# GaInSbAs (R3m): volume per atom as controlled by pressure

The question addressed here is what pressure gives GaInSbAs (R3m) a volume per atom of 29.1 Å³, to within 0.2 Å³. Each step is a calculation with PET-OMat-S, carried out in UPET 0.3.1. The available settings are limited to 0, 2, 4 and 6 GPa.

Starting at 4 GPa, the value obtained is 27.7 Å³.

The value so far is too low. Since pressure lowers the volume per atom, the next run used 0 GPa, which gave 29.8 Å³.

The last two runs, joined by a straight line, point to about 1.3 GPa. Taking the nearest available setting, 2 GPa, gives 28.7 Å³.

Neither 0 GPa nor 2 GPa gives a result within the tolerance, although 29.1 Å³ lies between them. Of the two, 2 GPa is nearer, with 28.7 Å³. A linear estimate between the two results puts the target at about 1.3 GPa.